**Shear strain between [1-100] and [11-20] as a control on the mean nearest-neighbour distance of BN (wurtzite)**

The aim here is to find the shear strain between [1-100] and [11-20] at which BN (wurtzite) attains a mean nearest-neighbour distance of 1.5488 Å, to within 0.0006 Å. The mean nearest-neighbour distance is computed with MACE-MPA-0+D3(BJ) in MACE. No settings other than 0, +1.12, +2.25 and +3.38 % were considered in the runs.

At 0 %, the initial run returns 1.5527 Å. A value that is too high at the very end of the range leaves only one direction open. The search accordingly moves to +2.25 %, where the result is 1.5442 Å. Fitting a straight line to the last two results gives an estimate of about +1.0 %. The nearest available choice is +1.12 %, where the calculation returns 1.5484 Å. With the result now inside the tolerance, the search ends. It required three runs in all.